## The density of crystals with the cubic perovskite structure that contain oxygen and a search for a set value

There are 11 crystals with the cubic perovskite structure that contain oxygen to choose from. We want one with a density of 6.95 g/cm³, give or take 0.20 g/cm³. We calculate one candidate at a time with r2SCAN in VASP. The table below gives the known mean atomic mass of every candidate.

| candidate | mean atomic mass (u) |
|---|---|
| LaAgO3 | 58.96 |
| VPbO3 | 61.23 |
| BaRuO3 | 57.28 |
| LiWO3 | 47.76 |
| CaTiO3 | 27.19 |
| PbTiO3 | 60.61 |
| BaTiO3 | 46.64 |
| BaFeO3 | 48.23 |
| GdGaO3 | 54.99 |
| BaBiO3 | 78.86 |
| CaFeO3 | 28.78 |

Earlier results for crystals with the cubic perovskite structure that contain oxygen show a trend. Those with a higher mean atomic mass mostly have a higher density. I used this to choose the next candidate.

1. We start with BaBiO3. The result is 7.80 g/cm³.
2. The result is above the target. The next candidate should have a lower mean atomic mass. We choose VPbO3, at 61.23 u. It gives 8.71 g/cm³.
3. With VPbO3, we got further from the target. This does not fit the rule of thumb. The mean atomic mass is only part of the story. The search continues. Since the result is too high, we look for a lower mean atomic mass. LiWO3 has 47.76 u. Its result is 6.86 g/cm³.

The value is close enough to 6.95 g/cm³. This crystal is the answer.